Adjusting the biaxial strain in the (0001) plane to reach a required minimum optical phonon frequency of Al2O3 (R-3c)

The aim is to find the biaxial strain in the (0001) plane that brings the minimum optical phonon frequency of Al2O3 (R-3c) to 319 cm⁻¹, with a tolerance of 1 cm⁻¹. Runs were done with LDA in CP2K 2026.2. Calculations can be carried out at -2.25, -1.5, -0.75 and 0 % only.

At 0 %, a value of 308 cm⁻¹ is obtained. -1.5 % was taken next, giving 315 cm⁻¹. This follows because the first run, made at an extreme setting, was too low, so only settings on one side were left.

From a straight line through the two most recent results, the target should be met near -2.36 %. The run was made at -2.25 %, the nearest possible setting, giving 319 cm⁻¹. The result is close enough to the target of 319 cm⁻¹, and three runs were needed in total.